**Rh2Ru3 (C2/m): setting the mean nearest-neighbour distance by shear strain between [001] and [010]**

The question is which shear strain between [001] and [010] brings the mean nearest-neighbour distance of Rh2Ru3 (C2/m) to 2.6324 Å, within 0.0020 Å. Calculations with SevenNet-l3i5 in SevenNet answer it. The set of possible settings is limited to 0, +2.25, +4.5 and +6.75 %.

Run one is at 0 %. It gives 2.6541 Å. The first setting lay at the edge of the range. The resulting value was too high. The search could only continue in one direction. It continued with +2.25 %. The value there is 2.6465 Å. The linear estimate from the last two runs is about +6.4 %. The closest setting on offer is +6.75 %. The result is 2.6180 Å. Fitting a straight line to the last two points puts the target at about +4.5 %. The run at +4.5 %, the nearest option, gives 2.6330 Å. This meets the target of 2.6324 Å within the tolerance. The search stops after four runs.